**Finding the biaxial strain in its plane that gives GeSb2Te3Se (single layer) the right mean nearest-neighbour distance**

The question is which biaxial strain in its plane gives GeSb2Te3Se (single layer) a mean nearest-neighbour distance of 2.9306 Å, within a tolerance of 0.0020 Å. Each step is a calculation with PET-OMat-S, carried out in UPET. Runs are available at -2.4, -1.2, 0, +1.2 and +2.4 % and at no other settings.

A first calculation at 0 % yields 2.9482 Å.

It is known that stretching a crystal usually moves its atoms apart. Since the value found so far is too high, the search shifts accordingly to -2.4 %, where the result is 2.9302 Å.

That is within the tolerance, so the search ends there, after two runs.